At what share of Si replaced by Ge does the formation energy of Si3SnO8 (C2) reach -1.567 eV/atom, to within 0.040 eV/atom? We answer this with calculations using PBEsol in the unnamed plane-wave code. Calculations are possible at 0, 33.3, 66.7 and 100 %, but not at any setting in between.

Starting at 0 %, we obtain -2.466 eV/atom. At the extreme setting the value is too low. With no setting further out to try, the search has to continue on the opposite side, and 66.7 % is the next candidate. Its result is -1.870 eV/atom.

Not far enough yet, so the next run goes further, to 100 %. The result is -1.578 eV/atom. The target of -1.567 eV/atom is met within the tolerance, and the search ends here.

The runs discussed so far are summarised below, in the order in which they were performed.

```
share replaced (%)	formation energy (eV/atom)
0	-2.466
66.7	-1.870
100	-1.578
```